I searched 16 crystals that contain copper for a bulk modulus of 135 GPa, allowing 5 GPa either way, calculating one candidate at a time with PET-OMat-S in UPET.

Each candidate's volume per atom is known from earlier calculations and is given in the following table.

```
candidate             volume per atom (Å³)
LiCuS (P-42m)                       14.387
Al3CuAg (P2/m)                      16.515
NiCu2Sn (F-43m)                     13.837
Al2CuAg2 (C2/m)                     15.574
Al4Co2CuRu (I4/mmm)                 12.493
Ni4CuAgSb2 (Pm)                     14.423
Cu6PtAs (Fm-3m)                     13.016
Nb2Cu3 (P4/nmm)                     14.477
BeCu2GeTe4 (I-4)                    26.162
Al2Cu (antifluorite)                16.023
InCuAuBi (P3m1)                     22.600
Co3NiCu (Imm2)                      11.024
AlGaNi2Cu2Ru2 (P4mm)                12.508
Cd2CuAg3I8 (C2)                     38.779
CuPd (CsCl type)                    13.618
Mn9Cu3CN2 (P-3m1)                   11.164
```

Earlier results show that, among crystals that contain copper, a larger volume per atom mostly goes with a lower bulk modulus. This guided which candidate I tried next. The search began with Al4Co2CuRu, which gave a bulk modulus of 165 GPa. Too high. I picked Al3CuAg next, with a larger volume per atom of 16.515 Å³, and obtained 84 GPa. From a linear estimate through the last two results, the target lies near a volume per atom of 13.983 Å³. The closest remaining candidate is NiCu2Sn, at 13.837 Å³. It gave 128 GPa. The last two results place the target at a volume per atom of about 13.411 Å³ on a straight line. Nearest among the remaining crystals is CuPd (13.618 Å³), which gave 151 GPa. The search ended with no crystal found. From the rule I followed and the values collected so far, I expected the volume per atom of the wanted crystal to fall between 13.618 Å³ and 13.837 Å³. No candidate left untried has a volume per atom in that interval. Of the crystals I did compute, NiCu2Sn came closest, with 128 GPa.